Using Quantum ESPRESSO with PBEsol+U, we calculate the band gap of 11 crystals of two elements one at a time, until one reaches 6.22 eV within 0.20 eV. From earlier calculations, the volume per atom of each candidate is already known. The values are listed below.

```
candidate,volume per atom (Å³)
HfO2 (P4_2/nmc),10.896
ZrO2 (P4_2/nmc),11.088
HgS (zinc blende),25.474
CuI (zinc blende),26.953
HfO2 (I4_1/amd),13.913
CO2 (Fd-3m),10.445
ZnS (zinc blende),19.471
CdO (zinc blende),16.256
GeO2 (Fd-3m),20.831
GeO2 (I4_1/amd),10.514
SiO2 (I4_1/amd),8.632
```

Earlier results for crystals of two elements show that those with a larger volume per atom mostly have a smaller band gap. We use this to guide the choice of candidates.

The calculation for CO2 comes first and gives 4.03 eV.

Since the value is too low, the next candidate should have a smaller volume per atom. We take SiO2, with 8.632 Å³, which gives 6.10 eV.

Since this falls within the tolerance, this crystal is the answer, found after two runs.